In this example we want to find the biaxial strain in the (001) plane at which the band gap of HfTiO4 (Pc) comes to 3.084 eV, within 0.006 eV. We answer this with calculations using PBE in Quantum ESPRESSO. It is important to know that the atomic positions and cell shapes came from an earlier relaxation with PBEsol. Only -2.4, -1.6, -0.8 and 0 % are available as settings for the runs, and any answer must be chosen from among them.

At 0 %, the starting point of the search, the result is 2.968 eV.
Since the first run sat at the edge of the available settings and its value was too low, all remaining candidates lie on one side. Of these, -1.6 % comes next, and it gives 3.050 eV.
The last two runs define a straight line that crosses the target at around -2.26 %. At -2.4 %, the closest setting to that, the result is 3.086 eV.
This is close enough to 3.084 eV to count as a match, so no further runs are needed. In total we made three runs.